For AlGaCu2O4 (P-3m1) I look for the biaxial strain in the (0001) plane at which the density comes to 5.38 g/cm³, within 0.01 g/cm³, using PBEsol calculations in GPAW. My calculations are limited to the following settings: 0, +1, +2 and +3 %.

To start, I take 0 % and get 5.64 g/cm³. The current result is too high. I use the fact that stretching a crystal usually lowers its density, so +1 % is the natural next step. It gives 5.55 g/cm³.

A linear estimate based on the last two runs points to about +2.9 %. At +3 %, the nearest available setting, the result is 5.38 g/cm³. That is within the tolerance, so I stop here.

The table below lists all the runs I have just described, in the order in which I made them.

```
strain (%)  density (g/cm³)
0                      5.64
1                      5.55
3                      5.38
```